Locating the pressure at which CaRuSeO2 (P4/mmm) attains a given mean nearest-neighbour distance

We seek the pressure at which the mean nearest-neighbour distance of CaRuSeO2 (P4/mmm) equals 2.23 Å to within 0.01 Å. The calculations use PET-OMat-S as implemented in UPET. Runs are limited to 0, 5, 10 and 15 GPa, and no intermediate settings are available.

A first calculation is made at 0 GPa and gives 2.26 Å.

Physically, pressure usually brings the atoms closer together. As the value so far is too high, the next run was made with 5 GPa, which yields 2.23 Å.

This agrees with the target of 2.23 Å within the tolerance, and the search ends after two runs.